### Finding the biaxial strain in the (0001) plane at which HfSiC2 (R3m) reaches a target in-plane stress

We determine at what biaxial strain in the (0001) plane the in-plane stress of HfSiC2 (R3m) comes to 5.543 GPa within a tolerance of 1.000 GPa. The calculations are carried out with PBEsol in VASP. Runs are available at -3, -1.5, +1.5 and +3 % and at no other setting.

The search opens with a run at +3 %, which gives 9.169 GPa. As the current result is too high and more stretching needs more tensile stress, the search continues on the side this indicates, with +1.5 %. That run gives 4.890 GPa. This lies within the tolerance around the target of 5.543 GPa, so the search ends here after two runs.